A target maximum zone-centre phonon frequency without LO shift among crystals of the Cu3Au type

This brief searches 8 crystals of the Cu3Au type for a maximum zone-centre phonon frequency without LO shift of 221.82 cm⁻¹ within 5.00 cm⁻¹. Candidates are calculated one by one with PBE in VASP 6.6.1.

For each candidate, the mean nearest-neighbour distance from earlier calculations is as follows.

```
candidate  mean nearest-neighbour distance (Å)
La3Ga                                    3.497
Ir3Si                                    2.709
Co3Ru                                    2.528
TiCo3                                    2.547
LaIn3                                    3.390
MnCu3                                    2.620
NbW3                                     2.886
LaBi3                                    3.551
```

In crystals of the Cu3Au type, as earlier results show, a lower maximum zone-centre phonon frequency without LO shift mostly accompanies a larger mean nearest-neighbour distance. The search uses this as a guide.

Candidate one is LaIn3: 135.34 cm⁻¹. As the value is below the target, NbW3 is chosen next for its smaller mean nearest-neighbour distance of 2.886 Å. It yields 220.81 cm⁻¹. The result is close enough to the target, and the search among crystals stops here.